The aim is to find the pressure at which the lattice parameter c of Al4In2Sb3N3 (P3m1) reaches 24.6329 Å, within 0.0400 Å, using r2SCAN+rVV10 calculations in the unnamed code. The available settings are 0, 2, 4 and 6 GPa, and runs at settings in between are not possible.

A first run at 6 GPa comes out at 24.2208 Å. The value so far is too low. Because pressure usually shortens the lattice parameters, the next run uses 4 GPa, which gives 24.4152 Å. From the last two runs, a straight line puts the target at about 1.8 GPa. Closest to that is 2 GPa, with a result of 24.6524 Å. With this result inside the tolerance, no further runs are needed.